This section searches 15 crystals of four elements for an effective electron mass of 0.44 mₑ, within 0.04 mₑ. Calculations are done individually with VASP 6.6.1, using SCAN. Structures were taken from a prior relaxation with r2SCAN.

Values of band gap for each candidate, from earlier calculations, are listed below.

```
candidate     structure  band gap (eV)
HfGe4SnO8          P2/m          1.827
Ca8Bi3AsO2         Amm2          1.192
Cd5TeSeS3          Imm2          0.817
AlInB2P4           Amm2          0.719
Sr3Hf2SnO9       P4/mmm          3.685
TiSiGe2O8          Pmmn          2.173
Sc2TaNbO8            P2          4.144
Sc3Al2InN6           Cm          1.631
Ag6AsPSe8            Pm          0.443
Si2GePbO8          P3m1          1.252
AlIn5As3P3         P3m1          0.646
Si6Ge3Sn3N16         P1          3.019
SiGe4SnC6            Cm          1.527
Y2Sc2GaN5          C2/m          0.933
KLaHf2O6           Amm2          4.030
```

For crystals of four elements, earlier results indicate that a larger band gap mostly goes with a larger effective electron mass. The next candidate is chosen on this basis. Starting with TiSiGe2O8, the result is 1.12 mₑ. Too high. Moving to a smaller band gap, the next run is Ag6AsPSe8 (band gap 0.443 eV), with a result of 0.15 mₑ. The linear estimate is a band gap of about 0.960 eV. Among the candidates not yet calculated, Y2Sc2GaN5 is closest with 0.933 eV. It gives 0.34 mₑ. From a straight line through the two most recent results, the target lies at a band gap of about 1.191 eV. The next run is therefore Ca8Bi3AsO2 (band gap 1.192 eV), giving 0.24 mₑ. Ca8Bi3AsO2 moved the result away from the target. The band gap is evidently an incomplete guide, and the search continues. Since the value is below the target, Sc3Al2InN6 is chosen next for its larger band gap of 1.631 eV. It yields 0.46 mₑ. This meets the target of 0.44 mₑ, so the search ends with this crystal after five runs.